Biaxial strain in the (0001) plane as a control parameter for the density of GaAlAs2 (P3m1)

The question addressed here is at which biaxial strain in the (0001) plane the density of GaAlAs2 (P3m1) reaches 4.396 g/cm³, within 0.010 g/cm³. It is answered by PBEsol calculations in GPAW 26.7.0. Within the present scheme, calculations are possible exclusively at -1.5, -0.75, 0, +0.75 and +1.5 %.

The search begins at +1.5 %, where the value is 4.351 g/cm³.
The current value is too low. It is known that stretching a crystal usually lowers its density. The search therefore moves to +0.75 %, which yields 4.401 g/cm³.
The result is within the tolerance, so the search is complete after two runs.
From interpolation between the calculated points, a value of exactly 4.396 g/cm³ corresponds to about +0.825 %.